This section looks for a minimum direct gap of 5.619 eV, within 0.100 eV, among 14 crystals of space group P-3m1. We compute the minimum direct gap of each candidate separately, with r2SCAN in the unnamed plane-wave code.

The formation energy of each candidate is known from earlier calculations. The values are listed below.

| candidate | formation energy (eV/atom) |
|---|---|
| BaMg2As2 | -1.157 |
| MgZn2N2 | -0.321 |
| Hf3SnPb2O9 | -2.659 |
| YIn2N3 | -0.612 |
| Mg2SiO4 | -3.013 |
| YAl2N3 | -1.352 |
| Y2InN3 | -1.298 |
| Cs2RbPb3I9 | -1.291 |
| Sc5AlN6 | -2.027 |
| YGa2N3 | -0.634 |
| ScGaCu2O4 | -2.024 |
| K3NaTe2O8 | -1.508 |
| Ba3ZrSn2O9 | -2.861 |
| K3I2Cl | -1.947 |

The choice follows a trend seen in earlier results for crystals of space group P-3m1. Those with a higher formation energy mostly have a smaller minimum direct gap.

The first candidate is Sc5AlN6. Its minimum direct gap comes out at 1.595 eV. This lies below the target. We therefore try Mg2SiO4, whose formation energy is lower, at -3.013 eV/atom. Its result is 5.625 eV. The crystal matches the target within the tolerance. The search ends.